### Picking a crystal from crystals of space group Fm-3m that contain oxygen by its density

Using r2SCAN in VASP, we calculate the density of 10 crystals of space group Fm-3m that contain oxygen one by one until a value of 7.53 g/cm³, within 0.10 g/cm³, turns up. The table below gives the known mean atomic mass of every candidate.

| candidate | mean atomic mass (u) |
|---|---|
| CsLaTa2O6 | 73 |
| KZr2BiO6 | 53 |
| Rb2NbVO6 | 41 |
| Ba2NiMoO6 | 53 |
| BaCaHf2O6 | 63 |
| SrHf2PbO6 | 75 |
| Ba2PdWO6 | 66 |
| Ba2BiSbO6 | 70 |
| Sr2LiReO6 | 46 |
| SrSn2PbO6 | 63 |

Among crystals of space group Fm-3m that contain oxygen, a higher mean atomic mass has mostly gone with a higher density in earlier results, and this guides which candidate we try.

The first candidate is KZr2BiO6, with a density of 6.17 g/cm³.

The result is below the target, which points to a crystal with a higher mean atomic mass. For Ba2PdWO6, with a mean atomic mass of 66 u, the value obtained is 7.79 g/cm³.

The last value is too high. A lower mean atomic mass points to BaCaHf2O6, at 63 u, which gives 7.49 g/cm³.

That matches the target within the tolerance. This crystal is the one we were looking for.